### Screening crystals of space group Pm-3m for a given longitudinal speed of sound

Using MACE-MPA-0 in MACE, the longitudinal speed of sound is calculated for candidates from a set of 15 crystals of space group Pm-3m, one after another, until one reaches 4.631 km/s within 0.200 km/s.

Each candidate's mean atomic mass is known beforehand and appears in the following table.

<table>
<tr><th>candidate</th><th>mean atomic mass (u)</th></tr>
<tr><td>AlFe3C</td><td>41.31</td></tr>
<tr><td>Y3MgO</td><td>61.40</td></tr>
<tr><td>ZnFe3N</td><td>49.38</td></tr>
<tr><td>Hf3NbO8</td><td>63.03</td></tr>
<tr><td>ZrTi3N4</td><td>36.36</td></tr>
<tr><td>SnPb3Te4</td><td>156.34</td></tr>
<tr><td>Li8SeS3</td><td>19.22</td></tr>
<tr><td>Ca3BiN</td><td>68.64</td></tr>
<tr><td>CaB6</td><td>14.99</td></tr>
<tr><td>Zr3HfN4</td><td>63.52</td></tr>
<tr><td>Sc3AlN4</td><td>27.23</td></tr>
<tr><td>AlNi3C</td><td>43.01</td></tr>
<tr><td>Sc3InN4</td><td>38.21</td></tr>
<tr><td>Sc3TlB</td><td>70.01</td></tr>
<tr><td>GaFe3C</td><td>49.85</td></tr>
</table>

Earlier results for crystals of space group Pm-3m indicate that the mean atomic mass and the longitudinal speed of sound mostly move in opposite directions. Candidates with a higher mean atomic mass are therefore expected to have a lower longitudinal speed of sound.

1. The first calculation is made for SnPb3Te4 and yields 2.969 km/s.
2. The result lies below the target, so the search turns to Sc3TlB, whose mean atomic mass of 70.01 u is lower. Its calculated value is 4.538 km/s.

That result is within the tolerance, so this is the crystal that was sought.